### Tuning the volume per atom of NbWMo2S8 (Pmm2) by strain along [010] under uniaxial stress

The strain along [010] under uniaxial stress giving NbWMo2S8 (Pmm2) a volume per atom of 17.86 Å³ (within 0.03 Å³) is sought. Each run uses rev-vdW-DF2 in VASP. Runs are available only at -3, -2, -1 and 0 %.

At 0 %: 18.13 Å³.

Value so far is too high. Since stretching a crystal usually gives it more volume, the next setting is -2 %, which gives 17.80 Å³.

The results at -2 % and 0 % enclose the target, so -1 % is next. Result: 17.96 Å³.

Search ends without a match. The target, 17.86 Å³, falls between the results for the adjacent settings -2 % and -1 %, and both miss the tolerance. -2 % comes closest with 17.80 Å³. A straight line between them crosses the target near -1.6 %.